The question is which pressure brings the mean nearest-neighbour distance of InP (zinc blende) to 2.53 Å, within 0.01 Å. It is answered with PBEsol+D3(BJ) in SIESTA. The data set covers 0, 2, 4 and 8 GPa and no other settings.

Run 1 is at 4 GPa. The result is 2.49 Å. So far the result is too low. We know that pressure usually brings the atoms closer together. This points to 2 GPa, which gives 2.51 Å.

A linear estimate from the last two runs gives about 0.0 GPa. We run at the nearest setting, 0 GPa, and get 2.53 Å. This is within the tolerance. The search ends here.